**Reaching a target mean nearest-neighbour distance in Cd6TeSe2S3 (Cm) by adjusting the biaxial strain in the (001) plane**

Using r2SCAN in the unnamed plane-wave code, we look for the biaxial strain in the (001) plane that brings the mean nearest-neighbour distance of Cd6TeSe2S3 (Cm) to 2.606 Å, with a tolerance of 0.001 Å. The available settings are limited to -1, -0.5, 0, +0.5 and +1 %.

At 0 %, the first calculation yields 2.600 Å. Our current value is too low, and stretching a crystal usually moves its atoms apart. The search therefore moves to +1 %, which gives 2.606 Å. This lies within the tolerance around the target of 2.606 Å, and the search stops after two runs.